Tuning the maximum zone-centre phonon frequency without LO shift of HfN (rock salt) by biaxial strain in the (001) plane

I want to know at what biaxial strain in the (001) plane the maximum zone-centre phonon frequency without LO shift of HfN (rock salt) comes to 530.36 cm⁻¹, within 1.00 cm⁻¹, and I determine this from PBEsol calculations run in Quantum ESPRESSO 7.5. The settings open to me are 0, +1, +2 and +3 %. Nothing in between can be run.

My first setting was 0 %, which gives 509.85 cm⁻¹. I began at one end of the available settings. The value was too low, so the only settings left to try were on one side, and I continued with +2 %. It gave 528.09 cm⁻¹.

That step went the right way but not far enough, so I moved on to +3 %. It gives 534.21 cm⁻¹. No setting meets the target. The target of 530.36 cm⁻¹ lies between the results for +2 % and +3 %, which are neighbours, but neither is within tolerance. The closest is +2 % with 528.09 cm⁻¹. A straight line between the two results reaches 530.36 cm⁻¹ at about +2.4 %.